### The minimum direct gap of LiHO (R3m) as a function of strain along [0001] under uniaxial stress

At what strain along [0001] under uniaxial stress would the minimum direct gap of LiHO (R3m) reach 6.482 eV, within 0.004 eV? Calculations with HSE03 in the unnamed code were used to find out. Before these calculations, the crystal structures had been relaxed with PBEsol. Only a fixed set of settings was available for the simulations: -4.5, -3, -1.5 and 0 %.

Starting at 0 %, the calculation returned 6.446 eV.

An extreme setting opened the search and produced a value below the target. The next step therefore went the only way left, to −3 %, where the result was 6.507 eV.

The last two runs, joined by a straight line, pointed to roughly −1.8 %. At −1.5 %, the closest setting on offer, the result was 6.480 eV.

That settled it. The result lay within the tolerance, and three runs had been enough.